The question addressed is which biaxial strain in the (001) plane brings the in-plane stress of TiN (rock salt) to 4.7 GPa, within 1.0 GPa. Answers are obtained from r2SCAN calculations carried out in VASP. Within this study, a crystal can be evaluated at -1.5, -0.75, +0.75 and +1.5 % only.

The initial setting is −0.75 %. This gives −5.3 GPa.

So far the value is too low. It is known that more stretching needs more tensile stress. The search therefore moves to +1.5 %, and the result is 9.2 GPa.

A straight line through the last two results reaches the target at about +0.80 %. The nearest available setting, +0.75 %, gives 4.8 GPa.

The target of 4.7 GPa is thereby met within the tolerance, and the search stops here.